Among 12 crystals that contain aluminium, one is sought whose minimum direct gap equals 4.103 eV, to within 0.100 eV. Candidates are calculated one after another with PBEsol, using ABINIT 10.8.3.

The formation energies of the candidates are known from previous calculations and are given below.

```
candidate  structure  formation energy (eV/atom)
Li2AlGaO4         Pc                       -2.42
AlIn5N6           Cm                       -0.23
BaAlGeH         P3m1                       -0.56
ScAlN2          P3m1                       -1.58
YAlInN3         P2_1                       -1.04
AlGaO3          R-3c                       -2.43
YAl5N6        P4/mmm                       -1.25
Al2GaInS6      P-3m1                       -0.74
AlGaCu2O4         Pc                       -1.55
GaAl3N4           Cm                       -1.29
YAl2GaO6          R3                       -2.89
Y2AlBN4           Pm                       -1.26
```

In crystals that contain aluminium, a higher formation energy has usually been associated with a smaller minimum direct gap. This observation, limited to crystals that contain aluminium, guides the order in which candidates are examined.

The first candidate is Al2GaInS6, and its minimum direct gap comes out at 0.993 eV.

Since the value falls short of the target, the search turns to a crystal with a lower formation energy, namely Li2AlGaO4 (-2.42 eV/atom). The result is 4.067 eV.

With 4.067 eV, Li2AlGaO4 satisfies the target of 4.103 eV, after two runs.